GaIn3Se4 (P3m1): adjusting strain along [1-100] under uniaxial stress to reach a set minimum direct gap

The question was at which strain along [1-100] under uniaxial stress the minimum direct gap of GaIn3Se4 (P3m1) reaches 0.379 eV, within 0.007 eV. We answered it with PBE+D3(BJ) calculations in GPAW. The possible settings were -0.75, 0, +0.75 and +1.5 %, and runs were restricted to these.

A first run was made at 0 % and gave 0.334 eV. Because the value was too low and one run gave no direction, we made a second run at +1.5 %. It came out at 0.235 eV. Following a straight line through the last two points, the target should be reached near -0.68 %. We used -0.75 %, the nearest available setting, and obtained 0.383 eV. This was within the tolerance, so the search ended after three runs.